**Screening crystals that contain zinc for a target elastic constant C33**

This search looks among 16 crystals that contain zinc for one with an elastic constant C33 of 220.57 GPa, within 10.00 GPa. Candidates are calculated one by one with PBEsol in VASP 6.6.1. Earlier calculations give the formation energy of each candidate. The table lists these values.

| candidate | formation energy (eV/atom) |
|---|---|
| LaZnPd2 (P6_3/mmc) | -0.72 |
| Zn2AlAuTe4 (I-42m) | -0.32 |
| MnZnC2O6 (R-3) | -1.49 |
| MgZn2Te3 (P3m1) | -0.53 |
| YbZn2Sb2 (P-3m1) | -0.45 |
| MgZnSn2O6 (R3) | -1.91 |
| Mg4ZnO5 (I4/m) | -2.54 |
| KZn4As3 (P4/mmm) | -0.25 |
| MgZn2S3 (P-3m1) | -0.85 |
| RbZnBi (P4/nmm) | -0.24 |
| YZn5 (P6/mmm) | -0.31 |
| CaZnO2 (P-6m2) | -2.09 |
| ZnSnN2 (R3m) | 0.02 |
| CaZn3O4 (P3m1) | -1.78 |
| MgZnTe2 (P-4m2) | -0.59 |
| Mg4ZnCdO6 (P-3m1) | -2.27 |

Among crystals that contain zinc, a higher formation energy mostly goes with a lower elastic constant C33. This follows from earlier results and guides the search.

The first candidate is MgZnTe2. Its elastic constant C33 comes out at 59.29 GPa.

Since the value is too low, we move to a lower formation energy. The candidate is CaZnO2 (-2.09 eV/atom), which gives 217.59 GPa.

This crystal is the one we looked for. The search ends here.